Among 14 crystals that contain silicon, we look for one with a minimum direct gap of 1.30 eV, to within 0.20 eV. Calculations use PBE+D3 in CP2K, one candidate per run. These calculations start from structures that had already been relaxed with PBEsol. Here are the candidates with their known mean atomic masses:

\begin{tabular}{lr}
\hline
candidate & mean atomic mass (u) \\
\hline
SnSiO4 (C222\_1) & 35.1 \\
SiGeN2O (P2\_1) & 28.9 \\
SiC (P6\_3mc) & 20.0 \\
Cd4Si2GeSnN8 (P1) & 50.6 \\
SiTeO4 (Cmmm) & 36.6 \\
SiO2 (I4/mmm) & 20.0 \\
Ge2SiN4 (I-42d) & 32.8 \\
Ge2SiN4 (Cc) & 32.8 \\
Si2As2O (Cmc2\_1) & 44.4 \\
Si3N4 (Fd-3m) & 20.0 \\
SiO2 (I4\_1/amd) & 20.0 \\
Si3GeO8 (R3m) & 23.7 \\
Zn2SiGeN4 (Pc) & 35.9 \\
K2La2SiC3O12 (Pm) & 30.6 \\
\hline
\end{tabular}

Earlier results for crystals that contain silicon show that those with a higher mean atomic mass mostly have a smaller minimum direct gap. We use this to guide the choice.

First up is Zn2SiGeN4, which gives 2.87 eV. That result is too high, so a crystal with a higher mean atomic mass comes next: Si2As2O, whose mean atomic mass is 44.4 u. It gives 1.30 eV. The result is close enough to 1.30 eV, so we have found the crystal we were after.